At which biaxial strain in the (001) plane does the mean nearest-neighbour distance of Ba2ZrPbO6 (I4/m) reach 2.236 Å, within 0.001 Å? I answer this with r2SCAN calculations in VASP 6.6.1. The available settings are -0.8, 0, +0.8 and +1.6 %, and I have no runs between them.

My first run is at +0.8 % and yields 2.252 Å.

Because stretching a crystal usually moves its atoms apart and the current value is too high, the next setting to try is −0.8 %. It gives 2.236 Å.

This result is within the tolerance, which ends the search after two runs.